### A target band gap sought across crystals that contain chlorine

Out of 11 crystals that contain chlorine, the search looks for one with a band gap of 2.0 eV ± 0.2 eV. Each candidate is calculated in turn with PBE+D3 in ABINIT 10.8.3. The crystal structures were relaxed beforehand with PBE.

The following table gives the known mean atomic mass for all candidates.

| candidate | mean atomic mass (u) |
|---|---|
| LiCl (CsCl type) | 21.2 |
| LiCl (wurtzite) | 21.2 |
| Cs2Sn2Br3Cl3 (P-4m2) | 84.9 |
| Cs2InAgCl6 (Fm-3m) | 70.1 |
| Cs2Sr2Br3Cl3 (P-4m2) | 78.7 |
| Cs2Pb2Br3Cl3 (P-4m2) | 102.6 |
| LiCl (zinc blende) | 21.2 |
| CsRbMg2Cl6 (P-6m2) | 48.0 |
| BaHCl (P4/nmm) | 57.9 |
| Rb2InAgCl6 (Fm-3m) | 60.6 |
| Cs2Ba2Br3Cl3 (P-4m2) | 88.7 |

The search draws on a tendency seen in earlier results for crystals that contain chlorine, where those with a higher mean atomic mass mostly have a smaller band gap.

1. The search starts with Cs2Ba2Br3Cl3, which gives 4.1 eV.
2. As the result exceeds the target, the next candidate should have a higher mean atomic mass. Cs2Pb2Br3Cl3, with 102.6 u, yields 2.0 eV.

After two runs, Cs2Pb2Br3Cl3 is found to meet the target, with 2.0 eV.